Which pressure gives ScTiN2 (P4/mmm) the Fermi velocity we want?

I want the Fermi velocity of ScTiN2 (P4/mmm) to come to 7.182 ×10⁵ m/s, within 0.020 ×10⁵ m/s, and I search for the pressure that achieves this with LDA calculations in CP2K. Keep in mind that the calculations cover just 0, 5, 10 and 15 GPa. Values in between were not computed.

My first run, at 0 GPa, gives 6.826 ×10⁵ m/s. Too low on the first run, at a setting that cannot be pushed further: so the remaining candidates all lie on one side. The next run uses 10 GPa and gives 7.076 ×10⁵ m/s. According to a linear estimate from the last two runs, about 14.2 GPa should hit the target. The nearest available choice is 15 GPa. It yields 7.190 ×10⁵ m/s. At 15 GPa I get 7.190 ×10⁵ m/s, which meets the target of 7.182 ×10⁵ m/s. The search took three runs.

I summarize the runs described so far in this table, keeping the order in which they were done.

| pressure (GPa) | mean Fermi velocity (×10⁵ m/s) |
|---|---|
| 0 | 6.826 |
| 10 | 7.076 |
| 15 | 7.190 |